The task is to find, among 12 films that contain nitrogen, one whose ionisation energy equals 4.55 eV within 0.05 eV. Calculations with rev-vdW-DF2 in CP2K are done one candidate at a time. Earlier calculations give the mean nearest-neighbour distance for every candidate. The following table lists them.

```
candidate,crystal structure,film,mean nearest-neighbour distance (Å)
YSc2In2N5(110),C2/m,9.4 Å,2.156
InBSbN(11-20),P3m1,3.6 Å,1.796
AlGaAsN(11-20),P3m1,3.6 Å,1.975
Al5B5As2N8(11-20),–,"7 Å, As at the surface",1.667
YSc3Al2In3N9(010),–,"7 Å, Al at the surface",2.184
Al5B5Sb2N8(11-20),–,"7 Å, Sb at the surface",1.689
Al5B5P2N8(11-20),–,"7 Å, P at the surface",1.654
YIn2N3(010),Immm,7.2 Å,2.345
YSc3Ga2In3N9(010),–,"7 Å, Ga at the surface",2.224
AlBN2(11-20),–,"7 Å, N at the surface",1.599
ScN(001),rock salt,6.8 Å,2.194
Lu2YSc3In3N9(010),–,"7 Å, Lu at the surface",2.280
```

Among films that contain nitrogen, a larger mean nearest-neighbour distance mostly goes with a lower ionisation energy. We use this to guide the search.

A first calculation, for ScN(001), gives an ionisation energy of 3.76 eV.

The value is too low. A smaller mean nearest-neighbour distance is called for, so InBSbN(11-20) comes next (1.796 Å). The result is 4.54 eV.

This crystal meets the requirement, and the search ends.